This search covers 9 crystals that contain tellurium. The goal is an effective electron mass of 0.059 mₑ, within 0.007 mₑ. Candidates are calculated one at a time with PBE in VASP. Previous calculations provide the band gap for all candidates. They are listed in the following table.

| candidate | structure | band gap (eV) |
|---|---|---|
| Mg3CdTe3S | Pmm2 | 1.4 |
| Zn3CdTeSe2S | Pmm2 | 0.8 |
| Mg2TeS | R3m | 1.4 |
| ZnCd4Te2Se2S | Cm | 0.4 |
| ZnCdTe2 | Pmm2 | 0.7 |
| BaAlGaTe4 | I222 | 0.9 |
| Mg7Te6Se | R-3m | 0.4 |
| Mg3Cd5Te8 | Pm | 1.1 |
| MgCdTeS | R3m | 0.8 |

Among crystals that contain tellurium, a larger band gap mostly goes with a larger effective electron mass. This is known from earlier results. It guides the choice of candidates. The first candidate is Mg3CdTe3S. Its effective electron mass comes out as 0.173 mₑ. Too high. We move to a smaller band gap and choose BaAlGaTe4 (0.9 eV). The result is 0.273 mₑ. The value for BaAlGaTe4 is further from the target than before. The band gap alone does not decide the outcome. We keep searching. We are above the target. Next is ZnCd4Te2Se2S, with a smaller band gap of 0.4 eV. Its result is 0.059 mₑ. This crystal meets the tolerance. The search ends after three runs.